This search covers 13 germanium-doped crystals and targets a substitution energy of 1.441 eV within 0.070 eV. The substitution energy is calculated for each candidate in turn, with PBE in VASP 6.6.1.

Earlier calculations provide the following changes in volume per atom for the candidates.

| candidate | crystal structure | defect | change in volume (%) |
|---|---|---|---|
| Ag3SbSe3 | R3c | Ge-doped, cell of 28 atoms | -2.09 |
| Na3PSe4 | P-42_1c | Ge-doped, cell of 32 atoms | 0.03 |
| InPt5P | P4/mmm | Ge-doped, cell of 28 atoms | 0.94 |
| PdSbS | P2_13 | Ge-doped, cell of 24 atoms | -1.63 |
| Al3NiCu | P3m1 | Ge-doped, cell of 30 atoms | 0.09 |
| In4SbP2N | P-4m2 | Ge-doped, cell of 32 atoms | 0.78 |
| NaMgAs | P4/nmm | Ge-doped, cell of 24 atoms | 0.44 |
| GaFe3O6 | R3 | Ge-doped, cell of 40 atoms | 0.03 |
| GaIn2Te3 | P-3m1 | Ge-doped, cell of 24 atoms | -0.11 |
| AlInCdO4 | R3m | Ge-doped, cell of 28 atoms | 1.72 |
| Cu2ZnSnS4 | I-4 | Ge-doped, cell of 32 atoms | -1.66 |
| Al2SbP | Ima2 | Ge-doped, cell of 32 atoms | 0.80 |
| AlInAs2 | R3m | Ge-doped, −1.2% biaxial strain in the (0001) plane, cell of 28 atoms | 0.20 |

Earlier results for germanium-doped crystals show that those with a larger change in volume per atom mostly have a higher substitution energy, which guides our choice among them.

We start with Ge-doped AlInAs2, which gives 0.896 eV. The value is too low, and Ge-doped Al2SbP, having a larger change in volume per atom of 0.80 %, is therefore examined. It gives 1.421 eV. This crystal is the one we were looking for, and the search ends here after two runs.